Finding the biaxial strain in the (0001) plane that gives AlGaO3 (R3c) a set band gap

Goal: a band gap of 4.078 eV ± 0.020 eV for AlGaO3 (R3c), by varying the biaxial strain in the (0001) plane. Calculations: LDA, SIESTA 5.4.2. The crystal structures were relaxed beforehand with PBEsol. The available settings are -1.5, -0.75, 0, +0.75 and +1.5 %, and no others.

Start at 0 %, which gives 3.861 eV. This is too low. To find the direction, a second run at +0.75 % gives 3.738 eV.

Drawing a straight line through the last two results gives roughly −1.32 %. The closest setting, −1.5 %, yields 4.077 eV. This lies within the tolerance. Done after three runs.